Pressure needed to reach a target volume per atom for SrTi2PbO6 (P4/mmm)

Using Quantum ESPRESSO with PBEsol, we look for the pressure at which the volume per atom of SrTi2PbO6 (P4/mmm) comes to 11.686 Å³, to within 0.020 Å³. At settings other than 0, 2, 4 and 6 GPa, no runs can be done.

A first calculation at 0 GPa returns 11.924 Å³. Next is 2 GPa, chosen because pressure lowers the volume per atom and the value so far is too high. It gives 11.801 Å³.

A straight line through the last two runs reaches the target at about 3.9 GPa. The nearest available setting, 4 GPa, gives 11.685 Å³. This falls within the tolerance, so the search for 11.686 Å³ ends with three runs.